Which of 8 crystals that contain gallium has a band gap of 3.381 eV, within 0.080 eV? Candidates are calculated one by one with r2SCAN in VASP. These calculations start from structures relaxed with PBEsol.

Candidates with their known mean atomic mass:

| candidate | structure | mean atomic mass (u) |
|---|---|---|
| GaCu2Ag | F-43m | 76.2 |
| GaInTeSe | P4mm | 97.8 |
| AlGa2In3Sb3As3 | P31m | 91.7 |
| Li2Ga2SeS3 | Cm | 41.1 |
| Al5Ga3In2Sb10 | Pm | 89.6 |
| Sr2VGaN4 | P4mm | 44.0 |
| Al7GaN8 | P4/mmm | 23.2 |
| Al3Ga2In2P7 | I-4m2 | 47.6 |

Earlier results on crystals that contain gallium show a trend: where mean atomic mass is higher, band gap is mostly smaller. Candidates are chosen with this in mind.

Starting with GaCu2Ag, the band gap comes out as 0.000 eV.

Result too low. Next candidate Al7GaN8, mean atomic mass 23.2 u, lower than before. Result 3.395 eV.

Search closed. Al7GaN8 reaches 3.395 eV against a target of 3.381 eV.